## Identifying a crystal with a set Young's modulus among crystals that contain tin

The aim is a Young's modulus of 100 GPa (within 9 GPa) among 15 crystals that contain tin. PET-OMAD-S calculations in UPET 0.3.1 treat one candidate at a time. Earlier calculations give the volume per atom of each candidate, as listed below.

| candidate | structure | volume per atom (Å³) |
|---|---|---|
| Si6Ge5Sn | Cm | 22.1 |
| Si2Ge4SnPb | Cm | 25.2 |
| HfSnSe4 | I-4 | 30.5 |
| Be2GeSnP4 | I-4 | 18.4 |
| ZrSnO4 | P2_1/c | 11.4 |
| SiGeSnN4 | Cc | 11.9 |
| Cs4SnTeS3 | R3m | 39.9 |
| Si3Ge6SnPb2 | Cm | 25.5 |
| ZnSnSb2 | I-42d | 30.9 |
| Cs2SnI6 | Fm-3m | 42.6 |
| CaLaSn6 | P4/mmm | 26.2 |
| TiSn5N8 | F-43m | 12.8 |
| SnPb4Se5 | I4/mmm | 28.0 |
| YNb5VSn6 | Cmm2 | 20.4 |
| Hf4Ni4GeSn3 | P-43m | 17.8 |

For crystals that contain tin, earlier results show that a larger volume per atom mostly goes with a lower Young's modulus. This trend guides the choice of the next candidate. Starting with CaLaSn6 yields 50 GPa. A smaller volume per atom is needed, and YNb5VSn6 (20.4 Å³) is calculated next, returning 181 GPa. Linear estimation from the latest pair suggests a volume per atom near 24.0 Å³, so Si2Ge4SnPb (25.2 Å³) is next, yielding 74 GPa. Since the value is too low, Si6Ge5Sn is tried next, having a smaller volume per atom of 22.1 Å³. It yields 101 GPa. With this, the crystal sought is found after four runs.